Goal: the pressure at which the density of HfGeO4 (I4_1/a) reaches 9.0 g/cm³, within 0.1 g/cm³. Calculations with r2SCAN in GPAW answer this. Runs are possible only at 0, 5, 10 and 20 GPa.

At 5 GPa, the first run gives 8.6 g/cm³. So far the result is too low, and pressure raises the density. The search therefore moves to 10 GPa, giving 8.7 g/cm³. A linear estimate from the last two runs puts the target near 25.0 GPa. We run at 20 GPa, the closest available setting, and get 9.0 g/cm³. The result meets the target of 9.0 g/cm³ within tolerance, and the search is complete.